### Setting the mean nearest-neighbour distance of GeC5 (P3m1) through the biaxial strain in the (0001) plane

Which biaxial strain in the (0001) plane gives GeC5 (P3m1) a mean nearest-neighbour distance of 1.5957 Å, within 0.0005 Å? Runs with GFN1-xTB in tblite settle the question. Calculations are available only at the following settings: -1.2, 0, +1.2 and +2.4 %.

At 0 %, the first run yields 1.5919 Å.

The value so far is too low. Since stretching a crystal usually moves its atoms apart, the next run uses +1.2 %, which gives 1.5946 Å.

Still short of the target, the next run goes further, to +2.4 %, and yields 1.5973 Å.

The search ends without a setting that meets the target. The settings +1.2 % and +2.4 % are adjacent, and their results enclose 1.5957 Å, yet both lie outside the tolerance. Of the two, +1.2 % comes closest with 1.5946 Å. Interpolating linearly gives about +1.7 %.

The following table gives every run in order of execution.

```
strain (%),mean nearest-neighbour distance (Å)
0,1.5919
1.2,1.5946
2.4,1.5973
```